The goal is to find, among 10 crystals of four elements, one with a formation energy of -2.9150 eV/atom ± 0.1000 eV/atom. Each candidate is calculated with r2SCAN+rVV10 in the unnamed plane-wave code.

The table lists the mean nearest-neighbour distance of each candidate, taken from earlier calculations.

```
candidate,mean nearest-neighbour distance (Å)
SrAlGaSe4 (P4/nbm),2.52
In6SbAs2P3 (P31m),2.59
Zr2SiSnO8 (Cmm2),1.91
HfNbV2N4 (P3m1),2.12
Cr2SiGeTe6 (R3),2.55
YGaInN3 (P3m1),2.27
Sr2TiSnO6 (Fm-3m),2.13
Hf2SiGeO8 (I-4),1.78
Ba2TaGaO6 (Fm-3m),2.17
Al3NiIrRu (P4mm),2.53
```

For crystals of four elements, earlier results link a larger mean nearest-neighbour distance to a higher formation energy in most cases. This trend guides which candidate is tried next. We start with In6SbAs2P3. Its formation energy comes out as -0.2998 eV/atom. Since the value is too high, we choose Zr2SiSnO8, whose mean nearest-neighbour distance is smaller at 1.91 Å. The result is -2.9805 eV/atom. With this result, the sought crystal is found and the search is complete.